The task is to find, among 14 crystals that contain titanium, a crystal with a formation energy of -3.300 eV/atom, give or take 0.100 eV/atom. Calculations with PBEsol, carried out in VASP, are made for one candidate after another.

Below, the candidates are listed together with their mean atomic mass, which is already known.

```
candidate     structure  mean atomic mass (u)
TiTa2Co9            R3m                 78.35
ZrTiZn2O6          C2/m                 36.58
Ti3IrSi4             Pm                 56.02
Ca2ZrTiO6          Amm2                 31.52
TiAlIn2SbAs3         Cm                 81.38
SrTiO3           P4/mbm                 36.70
TiTaO4             Cmmm                 48.80
TiMo7             Im-3m                 89.94
Hf3TiN4          P4/mmm                 79.92
TiSn2O6              C2                 42.36
CeTi               R-3m                 93.99
Ti3Al5Co4            Pm                 42.85
Ba3ZrTi2Se9        P4mm                 87.31
HfTi3CN3           P4mm                 47.02
```

Among crystals that contain titanium, a higher mean atomic mass has mostly gone together with a higher formation energy in earlier results, and the search uses this to decide which candidate to try.

Taking TiMo7 first, we obtain -0.092 eV/atom. Because the last value is too high, the next candidate should have a lower mean atomic mass. Ca2ZrTiO6, at 31.52 u, is chosen and yields -3.246 eV/atom. This crystal is therefore the one the search was looking for.